**Log: minimum direct gap of SiGeN2O (Cc) as a function of biaxial strain in the (001) plane**

Using PBE0@PBE in GPAW, I vary the biaxial strain in the (001) plane until the minimum direct gap of SiGeN2O (Cc) is 5.81 eV to within 0.05 eV. The crystal structures had been relaxed with PBE before these calculations. I can only run the calculations at -3, -1.5, 0, +1.5 and +3 %.

Starting at 0 %, I get 5.96 eV.

Above target. One run is not enough to choose a direction, so next is +3 %, giving 5.40 eV.

By a straight line through the last two results, the target lies at about +0.8 %. I ran the nearest setting, +1.5 %, and got 5.69 eV.

The search ends here. 5.81 eV lies between what 0 % and +1.5 % give, and there is nothing available between them. Both results are outside tolerance. Closest: +1.5 %, 5.69 eV. Linear estimate for the target: about +0.8 %.